Target: a minimum direct gap of 0.463 eV, within 0.070 eV. Candidates: 10 crystals that contain germanium. Each is calculated in turn with rev-vdW-DF2 in VASP. For every candidate, the mean atomic mass is already known. It is listed below.

```json
[
  {"candidate": "SiGe3O8", "structure": "C2/m", "mean atomic mass (u)": 31},
  {"candidate": "Ge3Pb5O8", "structure": "Cm", "mean atomic mass (u)": 86},
  {"candidate": "GeO", "structure": "Cmc2_1", "mean atomic mass (u)": 44},
  {"candidate": "AlGePS", "structure": "P3m1", "mean atomic mass (u)": 41},
  {"candidate": "ScGeBiTe4", "structure": "R3m", "mean atomic mass (u)": 120},
  {"candidate": "Sc2GeSb2Te7", "structure": "P-3m1", "mean atomic mass (u)": 108},
  {"candidate": "GeI4", "structure": "P-43m", "mean atomic mass (u)": 116},
  {"candidate": "Ge2SbSe2I3", "structure": "Cmcm", "mean atomic mass (u)": 101},
  {"candidate": "GeH4", "structure": "P2_12_12_1", "mean atomic mass (u)": 15},
  {"candidate": "Ge8Se7S", "structure": "Cm", "mean atomic mass (u)": 73}
]
```

For crystals that contain germanium, earlier results indicate that the minimum direct gap is mostly smaller where the mean atomic mass is higher. The search uses this to decide which candidate to try.

Run 1 is Ge2SbSe2I3. Its minimum direct gap comes out as 0.897 eV. Too high, so the search moves to a higher mean atomic mass. Sc2GeSb2Te7 has 108 u and gives 0.494 eV. This crystal meets the target. Done.